### Identifying a crystal among crystals of three elements with a required effective hole mass

Among 13 crystals of three elements, a crystal with an effective hole mass of 0.74 mₑ, within 0.07 mₑ, is sought. The candidates are calculated individually with PBE in Quantum ESPRESSO 7.5. The structures used here are those obtained from an earlier relaxation with PBEsol. Previous calculations give the following band gaps for the candidates.

| candidate | structure | band gap (eV) |
|---|---|---|
| Al2GaN3 | I4/mmm | 2.6 |
| Al2InSb3 | P3m1 | 0.7 |
| CsPbBr3 | Amm2 | 1.8 |
| AlInO3 | R-3c | 2.2 |
| TiGeC2 | P3m1 | 1.4 |
| Sc3TaO7 | C222_1 | 3.5 |
| Si3SnO8 | Immm | 3.6 |
| Zn4TeSe3 | P3m1 | 0.6 |
| TaAgO3 | R-3c | 1.9 |
| CaCd2As2 | P-3m1 | 0.4 |
| ZrSiC2 | P6_3mc | 0.9 |
| SrCaO2 | Pnma | 3.2 |
| Mg3CdO4 | Amm2 | 1.8 |

The selection is guided by a trend seen in earlier results for crystals of three elements: those with a larger band gap tend to have a larger effective hole mass.

The first result, for CaCd2As2, is 0.08 mₑ. The last value being too low, ZrSiC2 follows, with a larger band gap of 0.9 eV. It returns 0.70 mₑ. With this result inside the tolerance, the crystal is identified and the search stops.